### Control of the density of SiGeSn2 (P-4m2) by biaxial strain in the (001) plane

The target is a density of 5.143 g/cm³ ± 0.006 g/cm³ for SiGeSn2 (P-4m2). The required biaxial strain in the (001) plane is found from PBEsol runs in GPAW 26.7.0. The accessible settings are restricted to -1.5, -1, -0.5 and 0 %.

Starting at 0 % gives 5.070 g/cm³. Because stretching a crystal usually lowers its density, a value that is too low points to -1 %. It gives 5.126 g/cm³.

A straight line through the last two runs reaches the target at about -1.30 %. The nearest available setting, -1.5 %, gives 5.157 g/cm³. Between the adjacent settings -1.5 % and -1 %, the result crosses the target of 5.143 g/cm³ without either falling within tolerance. -1.5 % is closest, with 5.157 g/cm³. Linear interpolation gives about -1.27 %.